### Which biaxial strain in the (010) plane puts the band gap of SeBr (Aea2) where I want it

Target for SeBr (Aea2): a band gap of 1.61 eV, within 0.01 eV. I change the biaxial strain in the (010) plane and calculate each setting with HSE06@PBE in GPAW 26.7.0. I used structures relaxed beforehand with rev-vdW-DF2. Runs are possible at -0.8, 0, +0.8 and +1.6 % and at no other setting.

Run 1 at −0.8 %: 1.51 eV. My starting point was already at the end of the range, and the result there was too low. That leaves only one direction to go, so the next run was 0 %, which gave 1.56 eV. The linear estimate from the last two runs is about +0.80 %. I used +0.8 %, the closest setting, and got 1.61 eV. This is within tolerance, so the search ends after three runs.